Finding the share of Si replaced by Ge that gives Si (diamond) a chosen longitudinal speed of sound

At which share of Si replaced by Ge does the longitudinal speed of sound of Si (diamond) come to 5.197 km/s, within 0.100 km/s? The following runs with r2SCAN in the unnamed code settle this. The workflow can run calculations only at 0, 25, 50, 87.5 and 100 %.

A first run at 87.5 % yields 5.515 km/s. Since the result is too high and a single point says nothing about the direction, we add a run at 25 %, which gives 7.546 km/s. The linear estimate from the last two runs is about 97 %, so the next run is at 100 %, the nearest available setting. It gives 5.233 km/s. The result is within the tolerance, which ends the search.